A worked example: biaxial strain in the (0001) plane and the density of Cd4Te3Se (P3m1)

Here we search for one setting. What biaxial strain in the (0001) plane brings the density of Cd4Te3Se (P3m1) to 5.658 g/cm³? We accept any result within 0.010 g/cm³. The runs use UPET with PET-OMAD-S. Our choice is limited to -2, -1, 0, +1 and +2 %. Any other setting is outside what we can compute.

Our starting point is 0 %. There the value is 5.790 g/cm³. So far the value is too high. Since stretching a crystal usually lowers its density, the search moves to +1 %. That run gives 5.721 g/cm³. Fit a straight line to the last two points. The target falls at roughly +1.9 %. So we run at +2 %, the nearest setting. We get 5.656 g/cm³. That is within the tolerance, so the search ends.